Screening crystals of three elements for a specified volume per atom

Of 13 crystals of three elements, which reaches a volume per atom of 7.7 Å³, within 0.6 Å³? Calculations with SOGGA11 in VASP 6.6.1 answer this, one candidate at a time.

Known mean atomic mass of the candidates:

| candidate | mean atomic mass (u) |
|---|---|
| Al2WMo5 (P-4m2) | 89.7 |
| CaTiO3 (I4/mcm) | 27.2 |
| RuSbO3 (R3c) | 54.2 |
| SiGe2Sn (P-4m2) | 73.0 |
| Ta3MoN4 (P-6m2) | 86.9 |
| Ga4SbP3 (P-43m) | 61.7 |
| Ca2AuP (Heusler) | 77.0 |
| V2SnC (P6_3/mmc) | 58.2 |
| Sr2TiO4 (I4/mmm) | 41.0 |
| B3PN2 (Imm2) | 15.2 |
| Mg3BN3 (P4/mmm) | 18.0 |
| Cu3BiS4 (P-43m) | 66.0 |
| Lu2BiP (P4/nmm) | 147.5 |

The choice is guided by earlier results for crystals of three elements: a higher mean atomic mass usually comes with a larger volume per atom.

Starting with Al2WMo5 gives a volume per atom of 15.2 Å³. This is too high, so the next candidate has a lower mean atomic mass: RuSbO3, with 54.2 u. It gives 11.2 Å³. The last two results, joined by a straight line, suggest a mean atomic mass of about 23.1 u. The nearest candidate still available is CaTiO3 at 27.2 u. It gives 11.6 Å³. The rule of thumb fails for CaTiO3, whose result lies further from the target. The mean atomic mass is not the only factor. Being above the target, this pointed towards a lower mean atomic mass, so I took B3PN2 next, with a mean atomic mass of 15.2 u, and got 7.5 Å³. The result is within the tolerance. This crystal is the one sought, found after four runs.